Which of 12 crystals of four elements has a transverse speed of sound of 2.09 km/s, within 0.08 km/s? Calculations with PET-OMAD-S in UPET are run for one candidate at a time.

The table below lists the mean nearest-neighbour distance for each candidate. These values come from earlier calculations.

| candidate | mean nearest-neighbour distance (Å) |
|---|---|
| HfTa2NbC4 (Pmm2) | 2.22 |
| V3Al2WC2 (P3m1) | 2.19 |
| Ti3Al6CuPt2 (Imm2) | 2.67 |
| Sr3Zn6Sb5As (P31m) | 2.73 |
| Ca6AsP2I3 (C2/m) | 2.95 |
| Ga4SbP2N (P-4m2) | 2.27 |
| Al6SbAs2P3 (P3m1) | 2.41 |
| Li2AlGaSe4 (I-4) | 2.43 |
| MgZn2TeSe2 (P3m1) | 2.49 |
| Zr2Ti2CN3 (R3m) | 2.18 |
| Hf3Ti2WN6 (C2/m) | 2.16 |
| Al2GaIn3Sb6 (C2) | 2.71 |

Earlier results for crystals of four elements show that the mean nearest-neighbour distance and the transverse speed of sound mostly move in opposite directions. This trend guides the choice of candidates.

The search starts with Ga4SbP2N, which gives 2.75 km/s. Since the result is too high, a candidate with a larger mean nearest-neighbour distance is chosen. Li2AlGaSe4 has a mean nearest-neighbour distance of 2.43 Å and gives 2.09 km/s. With this result the sought crystal is found. The search is complete.